A crystal with an elastic constant C33 of 341.3 GPa, within 10.0 GPa, is sought among 10 crystals of space group P-3m1 that contain oxygen. One candidate at a time is calculated with SevenNet-l3i5 in SevenNet.

The mean nearest-neighbour distance of each candidate is known from earlier calculations. The values are listed below.

| candidate | mean nearest-neighbour distance (Å) |
|---|---|
| Ag8O3F | 2.35 |
| Al2SnPbO6 | 1.96 |
| AlInCu2O4 | 1.91 |
| ZrTi2Pb3O9 | 2.11 |
| Mn2CoO3 | 2.20 |
| Cu2SiSnO4 | 1.97 |
| ScGaCu2O4 | 1.91 |
| Gd8SeS3O8 | 2.43 |
| ScAlCu2O4 | 1.90 |
| ZnCu2PbO4 | 1.92 |

Earlier results for crystals of space group P-3m1 that contain oxygen show that those with a larger mean nearest-neighbour distance mostly have a lower elastic constant C33. This guides the choice among the candidates.

Starting with Ag8O3F, the result is 181.2 GPa. Since the value is too low, ZrTi2Pb3O9 is taken next for its smaller mean nearest-neighbour distance of 2.11 Å. The result is 182.6 GPa. This result is too low, so the next candidate should have a smaller mean nearest-neighbour distance. It is ScAlCu2O4, with a mean nearest-neighbour distance of 1.90 Å, and gives 465.8 GPa. Drawing a straight line through the last two results gives a mean nearest-neighbour distance near 1.99 Å. Cu2SiSnO4, with a mean nearest-neighbour distance of 1.97 Å, is the nearest candidate left and yields 377.8 GPa. The search ended without a match after four runs. Based on the results so far and the search rule, the sought crystal should have a mean nearest-neighbour distance between 1.97 Å and 2.11 Å. None of the untried candidates falls in this range. The closest result was that of Cu2SiSnO4, with 377.8 GPa.